Using rev-vdW-DF2 in Quantum ESPRESSO 7.5, we look for the pressure that brings the lattice parameter b of Si3GeC4 (Pmm2) to 2.8229 Å, within 0.0020 Å. Keep in mind that the settings are fixed in advance. Only 0, 1, 2 and 4 GPa can be used.

The search begins with a run at 0 GPa, which gives 2.8549 Å. At this point the value is too high. It is known that pressure usually shortens the lattice parameters, so the search moves to 1 GPa. The result there is 2.8459 Å. A straight line through the last two runs reaches the target at about 3.6 GPa. The nearest available setting is 4 GPa, which gives 2.8223 Å. This meets the tolerance, and the search finishes.